Calculations with PBE, performed in the unnamed plane-wave code, are used to find the share of Ru replaced by Fe that brings the distance to the site's neighbours of RuSi (P2_13) to 2.6629 Å within 0.0020 Å. The settings accessible to the calculations are restricted to 0, 3.12, 6.25 and 12.5 %.

A first run at 0 % gives 2.7095 Å. Since the value at the extreme setting used first was too high, the search was continued on the only remaining side, with 6.25 %. A value of 2.6678 Å was obtained. The target has not yet been reached in the direction taken, and the search is continued at 12.5 %, where 2.6617 Å is obtained. The target value, 2.6629 Å, is thus reached within the tolerance, and the search was stopped. The setting that would give exactly 2.6629 Å is estimated by interpolation to be about 11.27 %.